We search for the biaxial strain in the (001) plane that gives PdPtSiGe (Pm) a density of 10.77 g/cm³ within 0.02 g/cm³. The density is calculated with PBEsol in VASP. Only the settings -2, -1, 0, +1 and +2 % are available for calculation.

A first calculation at 0 % gives 10.86 g/cm³. The search has so far given a value that is too high. We used the fact that stretching a crystal usually lowers its density to choose the next setting. That setting is +1 %. The result is 10.76 g/cm³. The deviation from 10.77 g/cm³ is within the tolerance. In total, the search took two runs.